The aim here is to find the biaxial strain in its plane that gives GaTe (single layer) a band gap of 1.95 eV, within 0.01 eV. I ran the calculations with HSE06@PBE in GPAW. All structures come from an earlier relaxation with r2SCAN, and I used them as they were. Runs can be done at -2, -1, 0, +1 and +2 % and at no other setting.

I started at -1 %, which gave 2.21 eV. The result lies above the target, but one run says nothing about the direction, so I added a run at 0 %. That gave 2.13 eV. A straight line through the last two runs reaches the target at about +2.2 %. The nearest setting available is +2 %, and it gave 1.95 eV. Since this lies within the tolerance, no further runs were needed. The search took three runs in total.

For reference, here are all of these runs in the order they were carried out.

| strain (%) | band gap (eV) |
|---|---|
| -1 | 2.21 |
| 0 | 2.13 |
| 2 | 1.95 |